This section searches 12 crystals that contain titanium for one with an effective electron mass of 0.8 mₑ within 0.1 mₑ. Each candidate's effective electron mass is calculated in turn with HSE06, using VASP 6.6.1. The band gap of each candidate is known from earlier calculations and is listed below.

| candidate | band gap (eV) |
|---|---|
| TiIrSb (half-Heusler) | 1.744 |
| BaTiO3 (Amm2) | 3.889 |
| Na4TiZn2SnSe6S2 (Cm) | 1.627 |
| TiO2 (P6_3/mmc) | 4.998 |
| TiCu2HgS4 (I-42m) | 1.303 |
| Ti3SiO8 (P3m1) | 5.106 |
| Sr2HfTiO6 (I4/m) | 4.269 |
| Ba3Zr2TiO9 (P-3m1) | 4.098 |
| TiNiGe (half-Heusler) | 0.863 |
| ZrHf2TiO8 (C2/m) | 4.183 |
| MgTiO3 (R3c) | 5.169 |
| Ti2SiGeO8 (I-4m2) | 4.417 |

The choice is guided by earlier results for crystals that contain titanium, in which a larger band gap usually accompanies a larger effective electron mass.

TiCu2HgS4 is taken first, and its effective electron mass is 0.6 mₑ. Since the result is below the target, TiIrSb is chosen next for its larger band gap of 1.744 eV. Its result is 0.6 mₑ. This is too low, so a crystal with a larger band gap comes next: BaTiO3, whose band gap is 3.889 eV. It gives 0.8 mₑ. This meets the target of 0.8 mₑ to within tolerance, and the search among the crystals ends.